This search looks for the pressure that brings the lattice parameter a of Ti (fcc) to 3.936 Å within 0.006 Å, using CP2K 2026.2 with LDA. Only the following settings are available for runs: 0, 4, 8 and 12 GPa.

Our first setting is 4 GPa, which gives 3.969 Å.

The result so far is too high. Since pressure usually shortens the lattice parameters, the next run moves to 8 GPa, which gives 3.932 Å. The result falls within the tolerance, which completes the search.